### On the biaxial strain in the (001) plane required for a given effective hole mass of MgSn5O6 (P4mm)

The aim was an effective hole mass of 1.44 mₑ for MgSn5O6 (P4mm), to within 0.01 mₑ, by adjusting the biaxial strain in the (001) plane. The calculations used r2SCAN+D3(BJ) in VASP 6.6.1. Runs are possible at -1, 0, +1 and +2 % and at no other settings.

At 0 %, the calculation gives 1.35 mₑ. The value is below the target. Since one point does not indicate the direction, I tried -1 % next, which gave 1.23 mₑ.

Linearly, the target would be reached at about +0.7 %. The nearest setting available is +1 %, and it yields 1.44 mₑ. This meets the target within the tolerance. The search is complete after three runs.